The strain along [100] under uniaxial stress at which the density of TiTaSi4 (F222) reaches 6.62 g/cm³, within 0.01 g/cm³, is sought by calculations with PBE in VASP. No settings other than -2.4, -1.6, -0.8 and 0 % were considered in the runs.

At 0 %, the first run yields 6.54 g/cm³. It is known that stretching a crystal usually lowers its density. As the current value is too low, −1.6 % is run next and gives 6.62 g/cm³. With this, the tolerance is satisfied. In total, two runs were made.